### Which of the crystals that contain molybdenum meets a target minimum direct gap

This search uses HSE06@PBE in GPAW 26.7.0 to calculate the minimum direct gap of 14 crystals that contain molybdenum, one at a time, until one comes to 1.356 eV within 0.030 eV. The structures used here had been relaxed beforehand with a different method, rev-vdW-DF2. The table below gives the known mean atomic mass of each candidate.

| candidate | mean atomic mass (u) |
|---|---|
| WMo3Te3Se5 (P3m1) | 104.11 |
| MoSeS (P6_3mc) | 68.99 |
| WMo3Se8 (P-6m2) | 91.95 |
| MoTeSe (C2/m) | 100.84 |
| CdMoTeO6 (P-42_1m) | 47.99 |
| WMoTe3S (Pmc2_1) | 115.77 |
| W3MoTe8 (Pmm2) | 139.02 |
| W3MoS8 (Pmm2) | 75.33 |
| Mo2Te3S (Cm) | 101.13 |
| WMo3Te6Se2 (Pm) | 116.27 |
| W3MoSe8 (P-6m2) | 106.60 |
| MoSeS (P-6m2) | 68.99 |
| Mo2TeS3 (Pmn2_1) | 69.28 |
| W2Mo2TeSe7 (Pm) | 103.33 |

For crystals that contain molybdenum, earlier data suggest the mean atomic mass and the minimum direct gap mostly move in opposite directions: a higher mean atomic mass usually means a smaller minimum direct gap. This steers the search.

We start with W3MoTe8. Its minimum direct gap comes out at 1.294 eV. Since the value falls short, we turn to WMo3Te6Se2, with a lower mean atomic mass of 116.27 u. The result is 1.279 eV. Against the rule of thumb, WMo3Te6Se2 took the result further from the target. Clearly mean atomic mass is not the whole story, and we continue. Since the value falls short, we turn to WMoTe3S, with a lower mean atomic mass of 115.77 u. The result is 1.267 eV. The result for WMoTe3S moved away from the target, against the rule of thumb, so mean atomic mass is not all that counts. The search goes on. Since the value falls short, we turn to WMo3Te3Se5, with a lower mean atomic mass of 104.11 u. The result is 1.268 eV. That is too low, so a crystal with a lower mean atomic mass is next: Mo2Te3S, whose mean atomic mass is 101.13 u. It gives 1.363 eV. That is a match, which ends the search after five runs.